Here is how I searched the 11 crystals of space group R32 for one with a maximum zone-centre phonon frequency without LO shift of 721.14 cm⁻¹, to within 20.00 cm⁻¹. Each maximum zone-centre phonon frequency without LO shift was calculated separately with LDA in SIESTA. Each candidate's mean nearest-neighbour distance was already available from earlier calculations, and the table below lists them.

<table>
<tr><th>candidate</th><th>mean nearest-neighbour distance (Å)</th></tr>
<tr><td>AlGaS3</td><td>2.3690</td></tr>
<tr><td>YTlO3</td><td>2.2102</td></tr>
<tr><td>YInO3</td><td>2.1667</td></tr>
<tr><td>Au5Sn</td><td>2.8840</td></tr>
<tr><td>ZnSnO3</td><td>2.0239</td></tr>
<tr><td>Ni3Se2</td><td>2.3374</td></tr>
<tr><td>AlGaO3</td><td>1.8833</td></tr>
<tr><td>SnSb5</td><td>3.1801</td></tr>
<tr><td>In5Sn</td><td>3.2664</td></tr>
<tr><td>Zr3Te2S</td><td>2.7730</td></tr>
<tr><td>AlGaSe3</td><td>2.5128</td></tr>
</table>

Earlier results for crystals of space group R32 show that those with a larger mean nearest-neighbour distance mostly have a lower maximum zone-centre phonon frequency without LO shift, and I used this to guide the choice.

1. I started with YTlO3, whose maximum zone-centre phonon frequency without LO shift came out at 561.08 cm⁻¹.
2. That is too low, so next I took a crystal with a smaller mean nearest-neighbour distance: ZnSnO3, whose mean nearest-neighbour distance is 2.0239 Å. It gave 648.04 cm⁻¹.
3. Since the result was below the target, I moved to AlGaO3, with a smaller mean nearest-neighbour distance of 1.8833 Å, and got 723.34 cm⁻¹.

That matches 721.14 cm⁻¹, so this crystal is the one the search was after.